Locating a chosen density within crystals that contain silver

I looked for a crystal among 15 crystals that contain silver with a density of 4.7 g/cm³, within 0.2 g/cm³, calculating the density for one candidate at a time with PBE+D3 in CP2K 2026.2. The mean atomic mass of each candidate is already known and is listed in the following table.

| candidate | structure | mean atomic mass (u) |
|---|---|---|
| Cs2InAgBr6 | Fm-3m | 97 |
| Ag2IBr | Imm2 | 106 |
| CdAg | CsCl type | 110 |
| K2LuAgCl6 | Fm-3m | 57 |
| Ba2Ag2BiP | P-6m2 | 122 |
| LaAg | CsCl type | 123 |
| LiAlAg2 | Heusler | 62 |
| Ag2SiPbO4 | Pmmm | 64 |
| AgBr | rock salt | 94 |
| NaAgF2 | R-3m | 42 |
| GaAg | WC type | 89 |
| AgAuTe4 | P2/c | 136 |
| Ag2SeS | R-3m | 82 |
| LiAgS | half-Heusler | 49 |
| LiAg | CsCl type | 57 |

To choose among the candidates, I relied on earlier results for crystals that contain silver: in these, the density is mostly higher where the mean atomic mass is higher. Starting with Ag2SeS, I obtain 7.1 g/cm³. Since the result exceeds the target, the next candidate has a lower mean atomic mass. I took LiAgS (49 u) and obtained 4.7 g/cm³. That is within the tolerance of the target, and I stopped the search at this crystal.